At which thickness of a film with (10-10) faces does the work function of Zr2AlN (P6_3/mmc) come to 4.104 eV, within 0.010 eV? This is determined here by calculations with PBEsol, carried out in Quantum ESPRESSO 7.5. Only the settings 5.6, 8.4, 11.2 and 14 Å were available for the runs.

The first run, at 8.4 Å, gives 3.932 eV.

To learn which way the value moves, a second run is made at 5.6 Å, since the result so far is too low. This run gives 4.109 eV.

Since this falls within the tolerance, the search is finished.